**A search by effective electron mass among crystals of space group P-62m**

Among 12 crystals of space group P-62m, we look for one that reaches an effective electron mass of 0.33 mₑ, within 0.01 mₑ, calculating each candidate with r2SCAN in GPAW.

Earlier calculations provide the following values of the band gap for the candidates.

```
candidate,band gap (eV)
K5NaS3,1.9
K5CuSe3,0.9
K5AgSe3,1.5
K5LiSe3,1.8
KS,1.8
K5NaTe3,1.6
CsKS2,1.9
Cs5NaSe3,1.6
Rb5AgTe3,1.4
CsS,1.9
Rb5NaSe3,1.5
NaCaP,1.7
```

The choice follows a trend from earlier results for crystals of space group P-62m: those with a larger band gap mostly have a larger effective electron mass.

The search starts with CsS, whose effective electron mass comes out as 0.60 mₑ. A smaller band gap should bring the value down, so we try Rb5AgTe3 (1.4 eV) and find 0.29 mₑ. Since the value is too low, we choose K5AgSe3, with a larger band gap of 1.5 eV. The calculation gives 0.30 mₑ. This is too low, so the next candidate has a larger band gap: K5NaTe3, with 1.6 eV. It gives 0.28 mₑ. The value for K5NaTe3 moves the wrong way. Clearly the band gap is not all that counts. A larger band gap should raise the value, so we try NaCaP (1.7 eV) and find 0.32 mₑ. This value meets the target of 0.33 mₑ, so the search has found its crystal.